Of 16 crystals that contain aluminium, I want the one whose volume per atom is 9.498 Å³, within 0.800 Å³. Calculations with PET-OMat-S in UPET are done for one candidate at a time. Here is the mean atomic mass of each candidate, known beforehand.

| candidate | mean atomic mass (u) |
|---|---|
| Al5GaSb4P2 (Cm) | 63 |
| Al2CuIr (P4mm) | 77 |
| AlIn7Sb5As3 (P3m1) | 104 |
| TaAlRhRu (P4mm) | 103 |
| Ta2AlC (R-3m) | 100 |
| Al3NiCu3 (Cm) | 47 |
| Al3RhRu2 (Pmmm) | 64 |
| Al3GaSb4 (P-43m) | 80 |
| Al2SbP (P4/mmm) | 52 |
| AlGa6Sb4As3 (R3m) | 83 |
| ZnAl4Cu (I422) | 39 |
| TiAl8Ag3 (C222) | 49 |
| Al2In3Sb4As (R3m) | 96 |
| Al3Ga3Sb4As2 (Cm) | 77 |
| GaAlN2 (I4_1/amd) | 31 |
| Al3Ni (P-6m2) | 35 |

Among crystals that contain aluminium, the mean atomic mass and the volume per atom have mostly risen together in earlier results: where the mean atomic mass is higher, the volume per atom is usually larger. The search uses this as a guide. Al3RhRu2 is calculated first and gives 13.521 Å³. Above target. The next choice is Al2SbP, with a lower mean atomic mass of 52 u, giving 20.347 Å³. The result for Al2SbP goes against the guide, so mean atomic mass cannot be the only factor. The search continues from here. Since the value is too high, a lower mean atomic mass is needed. GaAlN2 has 31 u and gives 9.088 Å³. So this is the crystal that fits the target of 9.498 Å³. The search ends after three runs.